## Searching crystals of two elements for a chosen maximum zone-centre phonon frequency without LO shift

We searched 14 crystals of two elements for one with a maximum zone-centre phonon frequency without LO shift of 1015.29 cm⁻¹, within 40.00 cm⁻¹, computing the maximum zone-centre phonon frequency without LO shift of each candidate in turn with rev-vdW-DF2 in Quantum ESPRESSO 7.5.

For each candidate the mean nearest-neighbour distance is already known from earlier calculations:

| candidate | mean nearest-neighbour distance (Å) |
|---|---|
| ZrS2 (fluorite) | 2.700 |
| HfTe2 (CdI2 type) | 2.882 |
| GaN (Fmm2) | 1.858 |
| BN (zinc blende) | 1.568 |
| Si3H (P-3m1) | 1.934 |
| MoTe2 (R3m) | 2.739 |
| SnO (P4/nmm) | 2.245 |
| BN (P6_3/mmc) | 1.450 |
| BeCl2 (Ibam) | 2.036 |
| LiI (I4/mmm) | 2.826 |
| NbC (rock salt) | 2.237 |
| AlN (P-6m2) | 1.823 |
| GeO (P4/nmm) | 2.083 |
| PbO (Pmn2_1) | 2.246 |

Among crystals of two elements, a larger mean nearest-neighbour distance has mostly gone with a lower maximum zone-centre phonon frequency without LO shift in earlier results, and this guides which candidate to try. The search began with MoTe2, with a result of 279.30 cm⁻¹. Since the result is too low, we chose BeCl2, whose mean nearest-neighbour distance is smaller at 2.036 Å, and obtained 680.10 cm⁻¹. Too low, so a smaller mean nearest-neighbour distance was needed next. AlN, with a mean nearest-neighbour distance of 1.823 Å, yields 844.82 cm⁻¹. The last two results, taken on a straight line, call for a mean nearest-neighbour distance near 1.603 Å, and the best match remaining, BN (zinc blende) with 1.568 Å, gives 1032.98 cm⁻¹. The result falls within the tolerance, so this is the crystal the search was looking for.